Which of 11 crystals of space group C222 that contain oxygen has a band gap of 4.616 eV, to within 0.200 eV, is determined by calculating one candidate after another with SCAN in VASP 6.6.1. The structures used here were obtained from a previous relaxation with r2SCAN.

The following table gives the known mean atomic mass of each candidate.

```
candidate  mean atomic mass (u)
ZrTi3O8                    30.2
Si2CO6                     18.2
Ge3Sn9O16                  55.1
Si2GeO6                    25.0
ZrHfTi2O8                  41.1
TaNbV2O8                   42.0
Sn9Pb3O16                  69.5
Si3Sn9O16                  50.3
HfTa2VO8                   59.9
ZrHfNb2O8                  48.6
HfVMo2O8                   45.8
```

In earlier results for crystals of space group C222 that contain oxygen, the mean atomic mass and the band gap mostly change in opposite directions. This relation, limited to crystals of space group C222 that contain oxygen, served as a guide in the search.

A first calculation is performed for HfVMo2O8 and yields a band gap of 0.000 eV. Since the value is too low, the search moves to a lower mean atomic mass. For Si2CO6, with 18.2 u, 6.597 eV is obtained. A straight line through the last two results places the target at a mean atomic mass of about 26.5 u. Of the remaining candidates, Si2GeO6 (25.0 u) comes closest and gives 5.253 eV. The straight line through the latest two results reaches the target near a mean atomic mass of 28.2 u. ZrTi3O8, whose mean atomic mass of 30.2 u is the closest of the remaining candidates, is calculated next and gives 2.606 eV. The search was concluded without a match. The mean atomic mass required to reach 4.616 eV was estimated from the preceding results and the guiding rule to lie between 25.0 u and 30.2 u, but none of the untried candidates has a value in that range. The nearest value, 5.253 eV, was found for Si2GeO6.